Target formation energy among crystals of space group I4/m

Which of 14 crystals of space group I4/m has a formation energy of −0.697 eV/atom, within 0.100 eV/atom? Candidates were calculated one at a time with PBE in VASP 6.6.1. The mean atomic mass of each candidate was already known and is listed below.

| candidate | mean atomic mass (u) |
|---|---|
| Ca2VSbO6 | 35 |
| Sb4N5 | 62 |
| Sr2TiRuO6 | 42 |
| Sr2MgMoO6 | 39 |
| Ta5Co4P4 | 97 |
| Ca2VBiO6 | 44 |
| Sr2HfRuO6 | 55 |
| Ga2Te5 | 111 |
| Sr2BiAsO6 | 56 |
| Ta5Fe4Si4 | 95 |
| Sr2PtSO6 | 50 |
| Hf5Te4 | 156 |
| Sr2ZrRuO6 | 46 |
| Ba2CaWO6 | 59 |

Previous results for crystals of space group I4/m indicated that the formation energy mostly rose with the mean atomic mass, those with a higher mean atomic mass having a higher formation energy. The search followed this.

The first candidate was Sr2BiAsO6, with a formation energy of −1.940 eV/atom. Too low, so the search moved to a higher mean atomic mass, choosing Ta5Co4P4 at 97 u. It gave −0.773 eV/atom. With −0.773 eV/atom, Ta5Co4P4 was within the tolerance. The search ended after two runs.